Among 12 crystals of three elements, we seek one with an elastic constant C13 of 12.0 GPa (within 2.0 GPa). Candidates are calculated singly, with PBE+D3(BJ) in CP2K 2026.2, until one meets this.

Earlier calculations give the volume per atom for every candidate, as set out in the following table.

```
candidate,structure,volume per atom (Å³)
BPO4,I-4,10.5
GaInSe2,R3m,27.1
BaHgO2,R-3m,24.7
LiAsO2,R-3m,10.6
Al2GaSb3,P3m1,29.3
ZnSnN2,R3m,13.9
CdHgS2,P-4m2,25.7
Cd2SbCl,R3m,33.2
AlIn2As3,P3m1,26.6
GaIn2Sb3,P3m1,33.4
Bi2TeO2,I4/mmm,20.4
CsRbCl2,P4/mmm,33.4
```

For crystals of three elements, previous results indicate that the elastic constant C13 is mostly lower where the volume per atom is larger. The search makes use of this when choosing the next crystal.

1. Starting with LiAsO2, we obtain an elastic constant C13 of 48.1 GPa.
2. Since the value exceeds the target, the next candidate should have a larger volume per atom. This is GaInSe2, at 27.1 Å³, which yields 12.8 GPa.

This crystal meets the requirement, and the search is complete.